Which of 12 crystals of two elements has an elastic constant C44 of 23 GPa, within 3 GPa? I calculate the elastic constant C44 one candidate at a time with SevenNet-0 in SevenNet.

I start from the volumes per atom of the candidates, which earlier calculations provide:

\begin{tabular}{lrr}
\hline
candidate & structure & volume per atom (Å³) \\
\hline
RbF & rock salt & 23.477 \\
Ta3Mo2 & R-3m & 17.220 \\
TiO2 & P4\_2/mnm & 10.702 \\
Hf5Cd & P-62m & 22.106 \\
CuAg & WC type & 15.235 \\
Ni2W3 & P4/mmm & 13.987 \\
SiGe & P3m1 & 21.871 \\
NbW2 & I4/mmm & 16.808 \\
MnPt3 & Cu3Au type & 15.223 \\
ScAg & CsCl type & 20.452 \\
InRh & CsCl type & 17.037 \\
Mn4N & Pm-3m & 10.500 \\
\hline
\end{tabular}

Guide for the choice: in earlier results for crystals of two elements, crystals with a larger volume per atom have mostly had a lower elastic constant C44.

1. My first run is for Ta3Mo2. The elastic constant C44 is 33 GPa.
2. Too high. I pick ScAg, with a larger volume per atom of 20.452 Å³, and get 22 GPa.

This crystal meets the target, which ends the search after two runs.